Which of 15 crystals that contain zinc has a maximum zone-centre phonon frequency without LO shift of 644 cm⁻¹, within 20 cm⁻¹? The maximum zone-centre phonon frequency without LO shift was calculated with LDA in VASP 6.6.1, one candidate at a time.

Below are the candidates with their mean atomic mass, a property known in advance.

| candidate | structure | mean atomic mass (u) |
|---|---|---|
| NaMg2Zn2 | I4/mmm | 40.47 |
| Mg3ZnO4 | P3m1 | 25.29 |
| ZnCu | CsCl type | 64.46 |
| ZnSe | wurtzite | 72.18 |
| ZnSnN2 | R3m | 53.03 |
| MgZnO2 | P4/mmm | 30.42 |
| ZnInGe | half-Heusler | 84.28 |
| Zn2TeSe | P3m1 | 84.33 |
| Zn6WO8 | Fm-3m | 46.94 |
| Zn2IBr3 | P-6m2 | 82.90 |
| ZnAg | P4/mmm | 86.62 |
| HgZnTe2 | R3m | 130.29 |
| ZnHgS2 | P3m1 | 82.52 |
| HfZn3 | Cu3Au type | 93.66 |
| ZnO | wurtzite | 40.69 |

Earlier results for crystals that contain zinc show that those with a higher mean atomic mass mostly have a lower maximum zone-centre phonon frequency without LO shift. This guides the choice of the next candidate.

A first calculation for Zn2IBr3 yields a maximum zone-centre phonon frequency without LO shift of 186 cm⁻¹.

The value falls short, which points to a crystal with a lower mean atomic mass. Next is Mg3ZnO4 (25.29 u), giving 659 cm⁻¹.

The search is finished: this is the crystal that was sought, found after two runs.